Among 14 crystals that contain molybdenum, we looked for one with a formation energy of -0.906 eV/atom, within 0.080 eV/atom. The formation energy was calculated with PW91 in SIESTA 5.4.2, candidate by candidate.

The mean nearest-neighbour distance of every candidate was already known from earlier calculations. Here they are.

```
candidate	structure	mean nearest-neighbour distance (Å)
ReW6Mo	P2/m	2.74
BaMoP2O8	C2/m	1.70
PtWMo2	P4/mmm	2.80
TiMoN2	P-6	2.03
PtMo	Pmma	2.75
TiTaMo10	I4/mmm	2.74
MoSiC2	P3m1	1.95
WMoO5	I4mm	1.88
IrW2MoO8	Cmm2	1.98
NbMoN2	R-3m	2.20
HfMoN	P3m1	2.17
AlMo3	Immm	2.67
NbNi6Mo	P2_1/m	2.51
WMo	CsCl type	2.75
```

Earlier results for crystals that contain molybdenum showed a pattern. Those with a larger mean nearest-neighbour distance mostly had a higher formation energy. This guided the choice.

We started with PtWMo2. It gave -0.068 eV/atom. The result was above the target. We chose NbNi6Mo, whose mean nearest-neighbour distance was smaller at 2.51 Å. It gave -0.220 eV/atom. That was too high. So a crystal with a smaller mean nearest-neighbour distance came next: NbMoN2, with 2.20 Å. It gave -0.747 eV/atom. A straight line through the last two results put the target at a mean nearest-neighbour distance of about 2.11 Å. Of the crystals left, HfMoN came nearest, with 2.17 Å. It gave -0.928 eV/atom. That result lay within the tolerance. This was the crystal looked for, found after four runs.